Task: find the strain along [110] under uniaxial stress that brings the uniaxial stress of SnO (P4/nmm) to −2.63 GPa. The result may deviate by 0.50 GPa. We compute with r2SCAN+D3(BJ) in the unnamed code. We can run the calculation at -2.4, -1.2, +1.2 and +2.4 %, and at no other setting.

A run at +2.4 % comes first. It returns 4.33 GPa. The value so far is too high. We know that more stretching needs more tensile stress. The next setting is therefore −1.2 %. It gives −2.32 GPa. The result is close enough to −2.63 GPa. No further run is needed.